We want the density of states near the Fermi level of YAuPb (half-Heusler) to be 0.370 states/eV per atom, give or take 0.004 states/eV per atom. The setting we change is the thickness of a film with (110) faces. Each run is an r2SCAN calculation in GPAW. Before these calculations, the structures had been relaxed with PBEsol. Keep the available settings in mind. They are 7.1, 9.5, 11.9 and 14.3 Å, and nothing in between.

First run: at 7.1 Å, we get 0.854 states/eV per atom. Since the first setting was at the end of the list and gave a value that is too high, the remaining settings all lie on one side. We take 9.5 Å. The result is 0.384 states/eV per atom.

Right direction, not far enough. We continue to 11.9 Å and get 0.373 states/eV per atom. Good, that is within the tolerance. No more runs are needed.